This search varies the biaxial strain in the (11-20) plane for Fe5Ni (R-3m) until its density comes within 0.007 g/cm³ of 6.929 g/cm³. Each run uses MEAM in LAMMPS. Runs are possible only at -1.6, -0.8, 0, +0.8 and +1.6 %.

A run at -1.6 % opens the search with 6.976 g/cm³. The value so far is too high. Since stretching a crystal usually lowers its density, the next run uses -0.8 %. It gives 6.929 g/cm³. The value falls within the tolerance. No further run is needed.